The question: which of 9 point defects in crystals that contain copper has a defect formation energy of 0.78 eV, within 0.10 eV? The defect formation energy is calculated with PBE in GPAW, for one candidate at a time.

Earlier calculations give the maximum shift of a host atom of each candidate. They are listed below.

```
candidate   crystal structure                                      defect  max. shift of a host atom (Å)
GaInCu2S4                 I-4         Ga-on-In antisite, cell of 32 atoms                          0.138
CuP2                   P2_1/c          P-on-Cu antisite, cell of 24 atoms                          0.302
GaCuSeS            I2_12_12_1                 S vacancy, cell of 31 atoms                          0.708
ZrCuSiAs               P4/nmm         Si-on-Cu antisite, cell of 32 atoms                          0.139
In5CuO8                 F-43m  O vacancy (next to 4 In), cell of 27 atoms                          0.281
MgCu2SnTe4                I-4  Cu vacancy (site 2 of 2), cell of 31 atoms                          0.128
AlCu                     R-3m         Cu-on-Al antisite, cell of 32 atoms                          0.053
ZnBe4Cu                 F-43m         Cu-on-Zn antisite, cell of 48 atoms                          0.027
Ga2Cu2Se3S                 C2                Ga vacancy, cell of 31 atoms                          0.179
```

For point defects in crystals that contain copper, earlier results link maximum shift of a host atom and defect formation energy. Where the maximum shift of a host atom is larger, the defect formation energy is mostly higher too. That steers the search.

The Ga-on-In antisite in GaInCu2S4 comes first. Its defect formation energy is -0.27 eV.

That is too low. So we pick a crystal with a larger maximum shift of a host atom: the O vacancy in In5CuO8, whose maximum shift of a host atom is 0.281 Å. It gives 3.60 eV.

A straight line through the last two results puts the target at a maximum shift of a host atom of about 0.177 Å. Of the candidates left, the Ga vacancy in Ga2Cu2Se3S comes nearest, at 0.179 Å, and it gave 2.41 eV.

Too high. The next candidate should have a smaller maximum shift of a host atom. We take the Si-on-Cu antisite in ZrCuSiAs (0.139 Å), which gives 2.06 eV.

After four runs, the search stops without finding the crystal. The results and the guiding rule point to a maximum shift of a host atom between 0.138 Å and 0.139 Å. No candidate left untried lies in that interval. The nearest was the Ga-on-In antisite in GaInCu2S4, with -0.27 eV.